Target: ionisation energy of 5.185 eV ± 0.090 eV among 13 films with (11-20) faces. Candidates are calculated one by one with r2SCAN in VASP 6.6.1. All geometries come from a prior relaxation with PBEsol. Earlier calculations give the band gap of each candidate:

```json
[
  {"candidate": "MgGaInO4(11-20)", "crystal structure": "R3m", "film": "6.7 Å", "band gap (eV)": 2.3},
  {"candidate": "Sn2SeS(11-20)", "crystal structure": "R-3m", "film": "4.1 Å", "band gap (eV)": 1.5},
  {"candidate": "Ga3AsP2(11-20)", "crystal structure": "P3m1", "film": "7.8 Å", "band gap (eV)": 1.4},
  {"candidate": "Al2PN(11-20)", "crystal structure": "R3m", "film": "8.6 Å", "band gap (eV)": 1.0},
  {"candidate": "MgZn3O4(11-20)", "crystal structure": "P3m1", "film": "6.5 Å", "band gap (eV)": 2.2},
  {"candidate": "TaSiC2(11-20)", "crystal structure": "R3m", "film": "6.4 Å", "band gap (eV)": 0.3},
  {"candidate": "SrZn2SbAs(11-20)", "crystal structure": "P3m1", "film": "8.7 Å", "band gap (eV)": 1.1},
  {"candidate": "MgZnTe2(11-20)", "crystal structure": "R3m", "film": "11.0 Å", "band gap (eV)": 2.5},
  {"candidate": "MgZnSeS(11-20)", "crystal structure": "R3m", "film": "6.0 Å", "band gap (eV)": 3.0},
  {"candidate": "GaInSbN(11-20)", "crystal structure": "P3m1", "film": "7.8 Å", "band gap (eV)": 0.3},
  {"candidate": "SnPbSe2(11-20)", "crystal structure": "R-3m", "film": "8.5 Å", "band gap (eV)": 1.0},
  {"candidate": "Li4NCl(11-20)", "crystal structure": "R-3m", "film": "3.6 Å", "band gap (eV)": 1.1},
  {"candidate": "AlGaSbAs(11-20)", "crystal structure": "R3m", "film": "8.3 Å", "band gap (eV)": 1.0}
]
```

In earlier results for films with (11-20) faces, band gap and ionisation energy mostly rise together: a larger band gap goes with a higher ionisation energy. The next candidate is chosen on that basis.

Starting with GaInSbN(11-20): 4.686 eV.

The result is too low. Moving to a larger band gap, Al2PN(11-20) at 1.0 eV gives 5.162 eV.

This crystal matches the target within the tolerance, which ends the search after two runs.